## Searching films with (111) faces for a target surface energy

The task is to find which of 10 films with (111) faces has a surface energy of 1.7 J/m², within 0.1 J/m². The surface energy is calculated for one candidate at a time, with PBEsol in VASP.

For each candidate, the mean nearest-neighbour distance is known from previous calculations. The table collects these values.

```
candidate,crystal structure,film,mean nearest-neighbour distance (Å)
LaSn3(111),Cu3Au type,8.2 Å,3.268
HgPt3(111),Cu3Au type,11.6 Å,2.791
Zr(111),fcc,5.1 Å,2.956
ZnPt3(111),Cu3Au type,6.7 Å,2.704
In(111),bcc,10.7 Å,3.081
MnPt3(111),Cu3Au type,8.9 Å,2.696
Rb2Se(111),antifluorite,18.4 Å,3.440
Mg2Ge(111),antifluorite,7.4 Å,2.715
Fe(111),fcc,3.9 Å,2.292
Ru2P(111),antifluorite,15.8 Å,2.364
```

The candidates are films with (111) faces. For such films with (111) faces, earlier results link a larger mean nearest-neighbour distance with a lower surface energy in most cases. The choice relies on this link. A first calculation for LaSn3(111) gives 0.6 J/m². This lies below the target. The search moves to a smaller mean nearest-neighbour distance. The candidate is Mg2Ge(111) (2.715 Å), and it gives 0.7 J/m². The value falls short. A smaller mean nearest-neighbour distance should help. Fe(111) has 2.292 Å and gives 2.9 J/m². That is too high. The next candidate has a larger mean nearest-neighbour distance. It is ZnPt3(111), with a mean nearest-neighbour distance of 2.704 Å. It gives 1.7 J/m². It matches the target of 1.7 J/m². The search stops after four runs.